## Crystals of space group P4/mmm with a prescribed phonon-limited resistivity at 300 K

A phonon-limited resistivity at 300 K of 6.18 μΩ cm, within 1.00 μΩ cm, is sought among 11 crystals of space group P4/mmm, calculating the candidates one by one with PBEsol in the unnamed plane-wave code.

Earlier calculations give the Drude plasma energy of each candidate, as listed in the table below.

```
candidate  Drude plasma energy (eV)
Al3Ni2Pt                        6.6
NbRhIr2                         5.7
NbCu2Ir                         5.5
RhW                             7.2
TaW                             7.0
AlNiCu2                         6.4
Ti3AlCu2                        4.4
ZrHfSiB                         5.4
AgAu                            8.4
In2Ir                           5.2
Ti2InW                          3.8
```

The choice is guided by earlier results for crystals of space group P4/mmm, in which the phonon-limited resistivity at 300 K is mostly lower where the Drude plasma energy is higher.

For NbCu2Ir, the first candidate, the phonon-limited resistivity at 300 K comes out as 32.30 μΩ cm. Since the result lies above the target, the next candidate should have a higher Drude plasma energy. The choice is AgAu (8.4 eV), giving 2.35 μΩ cm. Since the result is too low, RhW is taken next, with its lower Drude plasma energy of 7.2 eV. It gives 6.81 μΩ cm. This is the crystal in question, and no further candidates need be examined.